The aim is to identify, among 12 crystals that contain tellurium, a crystal whose minimum direct gap is 3.586 eV within 0.090 eV. Calculations with r2SCAN in VASP are performed on one candidate at a time. Structural relaxation preceded these calculations and was performed with PBEsol. Each candidate's mean atomic mass has been determined previously and is shown below.

```
candidate    structure  mean atomic mass (u)
Tl2TeO3           C2/m                 97.39
Ba3GeTe4         Pm-3m                124.38
Cd3TeSe2        Cmc2_1                103.80
Pb5TeSe4          C2/m                147.95
ReTeS            F-43m                115.29
BiSbTe2S            Pm                123.60
ZnCdTeSe           R3m                 96.09
Ga2Tl2Te3Se       Fmm2                126.25
Hg4Te2SeS           Cm                146.07
CdTeO4          Pmn2_1                 50.67
BiSb3Te4Se2         Cm                124.26
Y2TeO6             R-3                 44.60
```

In crystals that contain tellurium, a higher mean atomic mass has usually been associated with a smaller minimum direct gap. This observation, limited to crystals that contain tellurium, guides the order in which candidates are examined.

1. Starting with CdTeO4, the calculated minimum direct gap amounts to 1.760 eV.
2. As the result is too low, Y2TeO6 is chosen next, its mean atomic mass of 44.60 u being lower. It produces 3.645 eV.

This crystal thus satisfies the condition of the search, which ends here.